Target: an elastic constant C11 of 66.4 GPa, within 4.0 GPa, among 10 crystals that contain antimony. Candidates were calculated one by one with r2SCAN in the unnamed code.

The volume per atom of each candidate is already known from earlier calculations:

| candidate | structure | volume per atom (Å³) |
|---|---|---|
| Ga2In5Sb7 | R3m | 33.45 |
| LiYRhSb | F-43m | 18.14 |
| GaIn6Sb7 | R3 | 34.21 |
| CdSbO3 | R3 | 13.52 |
| InSb | zinc blende | 35.23 |
| AlInSbAs | P3m1 | 28.89 |
| LiLuRhSb | F-43m | 17.41 |
| PtSb | NiAs type | 20.90 |
| Cd2BiSbO6 | R3 | 13.66 |
| LiScRhSb | F-43m | 16.44 |

The choice is guided by earlier results for crystals that contain antimony: in these, a larger volume per atom usually comes with a lower elastic constant C11.

We began with AlInSbAs, which gives 100.0 GPa.

The value is too high, so the next candidate, GaIn6Sb7, has a larger volume per atom (34.21 Å³). It yields 79.9 GPa.

Too high. A larger volume per atom should help, so InSb (35.23 Å³) comes next, giving 63.6 GPa.

That identifies the crystal sought, and no further candidates are needed.